This section records a search for the pressure that brings the band gap of BaTiO3 (R3m) to 3.63 eV, with a tolerance of 0.04 eV. All runs use B3LYP in VASP. All crystal structures were relaxed beforehand with PBE. Calculations are available only at the following settings: 0, 5, 10 and 15 GPa.

The search begins at 0 GPa, which gives 4.35 eV. The first run was made at a setting at one end of the range, and its value was too high, so only settings on one side remain. The next run therefore uses 5 GPa, which gives 4.06 eV. The last step went the right way but not far enough, so the next run is at 10 GPa. It gives 3.82 eV. Drawing a straight line through the last two results gives about 14.0 GPa for the target. The run is made at 15 GPa, the nearest available setting, and yields 3.64 eV. With 3.64 eV at 15 GPa, the target is reached.